Among 12 crystals of space group P4mm, a crystal is sought whose density equals 8.8 g/cm³ to within 0.3 g/cm³. Candidates are calculated one after the other with PBEsol in VASP. The known mean atomic masses of the candidates are listed in the table below.

```
candidate     mean atomic mass (u)
Fe3CoPt                         84
Zr2Ti2SiGe                      63
TiAlPtW                        113
TiGe2SnO6                       41
CsRbICl                         95
AlNiCuIr                        85
SrCaZrSnO6                      43
CuPb2H4Cl2O4                    47
Fe2CoNi                         57
Co2Pd2IrSi5                     66
MgCdGe2O4                       43
EuIn2SiGe                       96
```

In earlier results for crystals of space group P4mm, the mean atomic mass and the density mostly rise together: a higher mean atomic mass goes with a higher density. This is used to select candidates.

1. For SrCaZrSnO6, the first candidate, the calculated density is 5.2 g/cm³.
2. This is too low, so a crystal with a higher mean atomic mass is taken next: Co2Pd2IrSi5, whose mean atomic mass is 66 u. It gives 8.9 g/cm³.

Having reached the target after two runs, the search ends with this crystal.